# Screening molybdenum vacancies for a target defect formation energy

Goal: among 11 molybdenum vacancies, find one with a defect formation energy of 6.63 eV within 0.08 eV. The defect formation energy is computed with PBE+D3(BJ) in GPAW 26.7.0 for one candidate after another. The table below lists the outward shift of the neighbours of each candidate from earlier calculations.

```
candidate  crystal structure                                                                  defect  mean outward shift of neighbours (Å)
Mo4TeSeS6                 Cm                              Mo vacancy (site 4 of 4), cell of 23 atoms                                 -0.05
VMoSe2S2               P-6m2                                            Mo vacancy, cell of 23 atoms                                  0.02
Mo2TeSeS2               P3m1                              Mo vacancy (next to 6 S), cell of 23 atoms                                  0.04
NbMo3S8                P-6m2                              Mo vacancy (site 1 of 2), cell of 35 atoms                                  0.06
Mo4TeSe7                  Pm                              Mo vacancy (site 2 of 4), cell of 23 atoms                                 -0.08
TaWMo2S8                Pmm2                              Mo vacancy (site 2 of 2), cell of 23 atoms                                  0.02
WMoTeS3                 P3m1                                            Mo vacancy, cell of 23 atoms                                  0.02
ZrMo3S8                 Pmm2                              Mo vacancy (site 1 of 3), cell of 23 atoms                                  0.09
WMoSe2S2               P-6m2  Mo vacancy, −1.5% biaxial strain in the (0001) plane, cell of 23 atoms                                 -0.10
NbMoS4                 P-3m1                                            Mo vacancy, cell of 35 atoms                                  0.01
Mo4SeS7                   Pm                              Mo vacancy (site 1 of 4), cell of 23 atoms                                 -0.02
```

Earlier results for molybdenum vacancies show that those with a larger outward shift of the neighbours mostly have a higher defect formation energy. I used this to guide the choice.

I began with the Mo vacancy in Mo4TeSe7. Its defect formation energy comes out as 4.67 eV. Since the result is below the target, I picked a crystal with a larger outward shift of the neighbours: the Mo vacancy in NbMo3S8, at 0.06 Å. It gives 6.90 eV. The straight line through the last two results meets the target near an outward shift of the neighbours of 0.04 Å, so I ran the Mo vacancy in Mo2TeSeS2, whose outward shift of the neighbours of 0.04 Å is the closest left. It gives 6.57 eV. This is the crystal I was looking for, so the search ends here.